This search looks for the biaxial strain in the (001) plane that gives SnSiO4 (P2) a density of 3.62 g/cm³, within 0.01 g/cm³. All runs use PBE in VASP 6.6.1. Calculations can be done for -1, 0, +1 and +2 % and for no other settings.

The search starts at 0 %, which gives 3.68 g/cm³. The result is too high. From physics, stretching a crystal usually lowers its density. That points to +1 % as the next setting. +1 % gives 3.62 g/cm³. The target was 3.62 g/cm³. This result is within the tolerance. No further runs are needed.